Which of 12 point defects in crystals that contain magnesium has a gap between filled and empty levels of 2.33 eV, within 0.09 eV? This is found by calculations with HSE06 in the unnamed code, one candidate at a time.

For each candidate, change in volume per atom has already been calculated. The results are given in the table.

```
candidate	crystal structure	defect	change in volume (%)
MgCu2SiS4	Pmn2_1	B-doped, cell of 32 atoms	-2.511
Mg2Zn2HgSe5	I-4m2	P-doped, cell of 50 atoms	-0.037
MgSiO3	Pnma	Se-doped, cell of 40 atoms	6.342
Mg2GaCuSe4	I-42m	S-doped, cell of 40 atoms	-0.768
Mg2Zn2Hg3Te7	Cm	14.3% Sb	-0.361
MgHg3Te4	I-42m	P-doped, cell of 32 atoms	-2.211
MgO	rock salt	Se-doped, cell of 54 atoms	2.671
MgSiN2	Pna2_1	Se-doped, cell of 32 atoms	5.407
MgHgS2	Cm	Cd-doped, cell of 32 atoms	0.764
MgGeO3	R-3	P-doped, cell of 40 atoms	4.711
MgCd2Hg2Te5	I-4m2	Bi-doped, cell of 30 atoms	0.471
MgZn6Te2Se5	R3m	Fe-doped, cell of 42 atoms	0.137
```

The choice is guided by earlier results for point defects in crystals that contain magnesium. In these, a larger change in volume per atom mostly went with a larger gap between filled and empty levels. For Se-doped MgO, taken first, a gap between filled and empty levels of 2.23 eV is found. Too low a value is found. Next comes P-doped MgGeO3, whose change in volume per atom is larger, at 4.711 %. The result is 2.27 eV. A value of 2.27 eV is found for P-doped MgGeO3. This meets 2.33 eV. All together, two runs were needed.